Calculations with PBE, run in VASP 6.6.1, are used here to find the pressure that brings the density of In2SeS (Pmn2_1) to 6.22 g/cm³ within 0.06 g/cm³. The search is confined to 0, 2, 4 and 6 GPa, as these are the only settings at which runs can be made.

To begin with, a calculation at 0 GPa yields 5.12 g/cm³.
It is well established that pressure raises the density. Given that the current value is too low, 4 GPa is the natural next choice, and it yields 6.03 g/cm³.
Heading the right way but not yet there, the next calculation goes on to 6 GPa. It returns 6.26 g/cm³.
That is within the tolerance, so the search ends after three runs.